Which of 12 crystals with the cubic perovskite structure has a reflectance at 589 nm of 52.97 %, within 2.00 %? The reflectance at 589 nm is calculated with r2SCAN in VASP, one candidate at a time.

Earlier calculations provide the band gap for every candidate, as listed in the table.

\begin{tabular}{lr}
\hline
candidate & band gap (eV) \\
\hline
ZrGeO3 & 1.7 \\
SrSiO3 & 3.7 \\
LaAlO3 & 4.0 \\
MoPbO3 & 0.0 \\
KCdF3 & 3.8 \\
CaTiO3 & 2.3 \\
GeSiO3 & 2.8 \\
CsCdF3 & 4.1 \\
NaCdF3 & 3.2 \\
RbCdF3 & 3.9 \\
TiPbSe3 & 0.0 \\
KTaO3 & 2.6 \\
\hline
\end{tabular}

Since earlier results for crystals with the cubic perovskite structure show that those with a larger band gap mostly have a lower reflectance at 589 nm, the band gap of each candidate offered a guide to where its reflectance at 589 nm would lie. For the first candidate, CsCdF3, the calculated reflectance at 589 nm is 5.22 %. The result lies below the target. The next candidate therefore has a smaller band gap: MoPbO3, at 0.0 eV, which gives 51.77 %. The crystal therefore meets the condition, and no further candidates need to be checked.